r2SCAN+D3(BJ) calculations in VASP are run one candidate at a time to find which of 9 crystals of space group Imm2 that contain sulfur has a density of 4.89 g/cm³, within 0.06 g/cm³.

Each candidate's mean atomic mass is known beforehand and shown in the table below.

```
candidate,mean atomic mass (u)
TaWMo2S8,68
Li2Bi2SO3,64
Hf2SeS3,89
ReMo3S8,61
W2SeS3,90
NbMo3S8,53
AgS2N,46
WMo3Te2S6,77
WMo3Se2S6,68
```

Guiding the choice here is a trend from earlier results for crystals of space group Imm2 that contain sulfur, in which a higher mean atomic mass mostly comes with a higher density. The search begins with WMo3Te2S6, which gives 6.36 g/cm³. Since the result is too high, NbMo3S8 is chosen for its lower mean atomic mass (53 u). It gives 4.86 g/cm³. With the target of 4.89 g/cm³ met within the tolerance, this crystal is the one that was looked for.